Selecting from crystals that contain bismuth a crystal of given formation energy

Among 11 crystals that contain bismuth, we seek one whose formation energy is −1.291 eV/atom within 0.050 eV/atom, calculating candidates one by one with r2SCAN in VASP.

For each candidate the mean nearest-neighbour distance has been computed before, and the results are set out here.

| candidate | mean nearest-neighbour distance (Å) |
|---|---|
| CuBiSe2 (R-3m) | 2.76 |
| ScGeBiTe4 (I-4m2) | 2.94 |
| GeBiSbTe4 (C2/m) | 3.00 |
| Bi5Sb3S12 (Pm) | 2.59 |
| AlGaBi2Sb4 (I-42m) | 2.78 |
| MgBi2O6 (P-42_1m) | 2.06 |
| KRu2BiO6 (Imm2) | 2.07 |
| AlGaBi2 (R3m) | 2.75 |
| La2AlBiO6 (C2/m) | 2.06 |
| Cd3BiAs2P (P-6m2) | 2.63 |
| SnBiSbSe4 (R3m) | 2.83 |

Among crystals that contain bismuth, a larger mean nearest-neighbour distance has generally gone together with a higher formation energy in earlier results. The search makes use of this.

We begin with CuBiSe2, which gives −0.214 eV/atom. To lower the result, a candidate with a smaller mean nearest-neighbour distance is needed, and Bi5Sb3S12 (2.59 Å) is calculated next, giving −0.381 eV/atom. The value lies above the target, and KRu2BiO6, whose mean nearest-neighbour distance of 2.07 Å is smaller, is tried next. The result is −1.276 eV/atom. This crystal therefore meets the requirement, and the search is complete.